# Finding the strain along [010] under uniaxial stress that gives AlGaAsP (Pmm2) a target mean nearest-neighbour distance

Using PBEsol in VASP 6.6.1, we looked for the strain along [010] under uniaxial stress at which the mean nearest-neighbour distance of AlGaAsP (Pmm2) equals 2.3804 Å to within 0.0007 Å. The calculations can only be carried out at -2.4, -1.6, -0.8 and 0 %, so the answer has to come from among these settings.

At 0 %, the first calculation yields 2.3941 Å. Our current value is too high. Physics points the way here: stretching a crystal usually moves its atoms apart. Following that, we moved to -1.6 % and obtained 2.3851 Å. Drawing a straight line through the last two results puts the target near -2.44 %, so we run at -2.4 %, the closest setting available, and get 2.3807 Å. That is close enough to the target of 2.3804 Å, and no further runs are needed.